# Screening crystals that contain gallium by bulk modulus

Question: which of 16 crystals that contain gallium has a bulk modulus of 86.3 GPa, within 7.0 GPa? We calculate the bulk modulus one candidate at a time, using r2SCAN+D3(BJ) in the unnamed code.

Earlier calculations cover the formation energy of each candidate. The values are collected in this table.

| candidate | structure | formation energy (eV/atom) |
|---|---|---|
| Ga4TeSeS2 | P3m1 | -0.6380 |
| Ga4Te2SeS | Cm | -0.5597 |
| Ga4Te3S | Cm | -0.4844 |
| Sr6GaN5 | P6_3/mcm | -0.8265 |
| YScGaN3 | P3m1 | -1.4285 |
| Al3Ga2InN6 | P31m | -1.0564 |
| YSc2GaN4 | I4/mmm | -1.5880 |
| Ga4Se3S | Cm | -0.7154 |
| Sc3GaIn2N6 | R3 | -1.1205 |
| AlGaInN3 | Cc | -0.8306 |
| Ga4TeSe2S | P3m1 | -0.6124 |
| Ga4TeSe2S | Cm | -0.6240 |
| GaInGe2Te6 | P312 | -0.2095 |
| La2AlGaO6 | C2/m | -3.3465 |
| GaSe | P-6m2 | -0.6824 |
| Ga4AsP3 | Cm | -0.4991 |

We pick candidates using earlier results for crystals that contain gallium. In that group, a higher formation energy mostly means a lower bulk modulus. We start with La2AlGaO6. The result is 198.3 GPa. This is too high. So we pick a crystal with a higher formation energy: YSc2GaN4, at -1.5880 eV/atom. It gives 201.1 GPa. The rule of thumb fails for YSc2GaN4. Its result moved away from the target, so the formation energy is not the whole story. Since the value is too high, we look for a higher formation energy. Ga4AsP3 has -0.4991 eV/atom. It gives 86.6 GPa. This crystal meets the target of 86.3 GPa within the tolerance. We stop here, after three runs.